## Films that contain silver: locating a target electron affinity

Calculations with PBEsol in VASP, done one candidate at a time, are used to find which of 11 films that contain silver has an electron affinity of 3.78 eV within 0.08 eV. Below, the mean nearest-neighbour distance of each candidate is given as found in earlier calculations.

```
candidate      crystal structure    film  mean nearest-neighbour distance (Å)
Ag3SnP7(010)              P2_1/m  11.0 Å                               2.2721
AgP2(001)                 P2_1/c  10.7 Å                               2.2562
Ag2CO3(001)               P2_1/m  14.8 Å                               1.5703
BaAgBi(11-20)           P6_3/mmc   4.9 Å                               2.9488
TiAg4S4(100)               I-42m   8.8 Å                               2.3436
YAgTe2(100)              P-42_1m   3.5 Å                               2.7216
AgAuI2(11-20)                R3m   4.6 Å                               2.6744
NaAgO2(100)                 C2/m   5.6 Å                               2.0859
CuAgS(010)                  Pnma   7.9 Å                               2.2589
Zn2AgBO4(100)              I-42m  11.8 Å                               1.6982
Ag2Se(010)                  Cmcm   3.9 Å                               2.4856
```

For films that contain silver, earlier results show that the electron affinity is mostly smaller where the mean nearest-neighbour distance is larger. This rule guides which candidate comes next. Starting with AgP2(001) gives 5.09 eV. Too high a value calls for a larger mean nearest-neighbour distance. The candidate BaAgBi(11-20), with 2.9488 Å, is calculated next and gives 2.89 eV. Linear estimate: a mean nearest-neighbour distance near 2.6686 Å. The closest remaining candidate is AgAuI2(11-20), at 2.6744 Å, with a result of 3.42 eV. The last two points, taken on a straight line, suggest a mean nearest-neighbour distance of about 2.4880 Å. The best remaining match is Ag2Se(010), with 2.4856 Å, and its result is 3.81 eV. The search ends here, since this crystal meets the target of 3.78 eV.